The task is to find, among 14 crystals of space group P-3m1, a crystal whose Debye temperature is 144.6 K within 20.0 K. I run MACE-MPA-0 in MACE for one candidate after another. Before starting, I list the mean nearest-neighbour distance of the candidates, which earlier calculations have already provided.

| candidate | mean nearest-neighbour distance (Å) |
|---|---|
| ScIn2BiO6 | 2.170 |
| Re2WO9 | 1.896 |
| Zr5NbN6 | 2.285 |
| Zr2HfS6 | 2.584 |
| Fe3Co4Ni2Si3 | 2.417 |
| Ta3Nb3C2S4 | 2.371 |
| LiMg3Au2 | 2.801 |
| MnFe5 | 2.458 |
| Zr3HfCr2N6 | 2.211 |
| HfV2O6 | 2.038 |
| K3I2Cl | 3.412 |
| HfTi2N3 | 2.163 |
| HfNbC2 | 2.318 |
| HfTi2C3 | 2.213 |

Earlier results for crystals of space group P-3m1 show that those with a larger mean nearest-neighbour distance mostly have a lower Debye temperature. I use this to choose the next candidate.

Starting with Fe3Co4Ni2Si3, I find 388.5 K. This is too high, so I take a crystal with a larger mean nearest-neighbour distance next: LiMg3Au2, whose mean nearest-neighbour distance is 2.801 Å. It gives 243.9 K. The result is above the target. I therefore choose K3I2Cl, with a larger mean nearest-neighbour distance of 3.412 Å, and get 151.2 K. This is the crystal I was after, which ends the search.